This protocol describes a search for the biaxial strain in its plane at which the film height of InTe (single layer) equals 5.50 Å within 0.01 Å. All runs use PBE in VASP. In this protocol, the allowed settings are fixed to 0, +0.5, +1 and +2 %. Intermediate settings cannot be run.

We start at 0 % and obtain 5.59 Å.

Because the opening run was made at an extreme setting and already gave a value that is too high, the search can only move in one direction. We continue with +1 %, which yields 5.55 Å.

A straight line through the last two runs reaches the target at about +2.25 %. The nearest available setting is +2 %, which gives 5.51 Å.

The result is within the tolerance, which completes the search. In total we made three runs.

Below, the runs described in this section are listed in the order in which they were done.

| strain (%) | height (Å) |
|---|---|
| 0 | 5.59 |
| 1 | 5.55 |
| 2 | 5.51 |